**Progress on adjusting strain along [110] under uniaxial stress to bring the minimum direct gap of SiO2 (rutile) to a target value**

For SiO2 (rutile), the task is to tune the strain along [110] under uniaxial stress until the minimum direct gap is 8.01 eV, within 0.03 eV. Each setting is calculated with PBE0@PBE in GPAW. We did not relax the structures with the same method. They had been relaxed with PBEsol before these calculations. We can run the calculation at 0, +1.5, +3 and +4.5 %, but not at settings between these values.

The first run, at +4.5 %, gives 7.80 eV. The first run already used the setting at the end of the range, and its value came out too low. Only settings on one side remain, so the next run used +1.5 %, which gave 8.11 eV. A linear estimate from the two most recent runs gives about +2.5 %. The nearest available setting is +3 %, which yields 7.95 eV. The search ends without a match. The target, 8.01 eV, falls between the results for the neighbouring settings +1.5 % and +3 %, and both lie outside the tolerance. We report +3 %, with 7.95 eV, as the closest. A linear interpolation suggests the target would be reached at about +2.4 %.

The following table gives every run from this report, listed in the order in which it was done.

| strain (%) | minimum direct gap (eV) |
|---|---|
| 4.5 | 7.80 |
| 1.5 | 8.11 |
| 3 | 7.95 |